**Screening crystals that contain platinum by density of states near the Fermi level**

Among 8 crystals that contain platinum, we look for one with a density of states near the Fermi level of 1.44 states/eV per atom, within 0.06 states/eV per atom. We calculate candidates one by one with rev-vdW-DF2 in VASP. The calculations start from crystal structures that r2SCAN has already relaxed.

Our starting point is the mean atomic mass of each candidate, listed below.

| candidate | structure | mean atomic mass (u) |
|---|---|---|
| Pt9Mo | P-6m2 | 185.17 |
| Ta3AgPtW3 | Pmmm | 174.66 |
| TiPt3 | Cu3Au type | 158.28 |
| PdPt | P4/mmm | 150.75 |
| PtGe2 | Pnnm | 113.45 |
| Pt2SiGe | Pmma | 122.72 |
| Pt6RhIr | P-6m2 | 183.20 |
| TiPtGe2 | Pmc2_1 | 97.05 |

Earlier results for crystals that contain platinum show that those with a higher mean atomic mass mostly have a higher density of states near the Fermi level. We use this to guide the choice.

For PtGe2, our first candidate, the density of states near the Fermi level is 0.38 states/eV per atom. The result falls short, so we pick TiPt3, whose mean atomic mass is higher at 158.28 u. We obtain 0.45 states/eV per atom. Since the value lies below the target, we move to a higher mean atomic mass and take Pt9Mo, at 185.17 u. It yields 1.44 states/eV per atom. This is the crystal we are looking for, so the search stops here.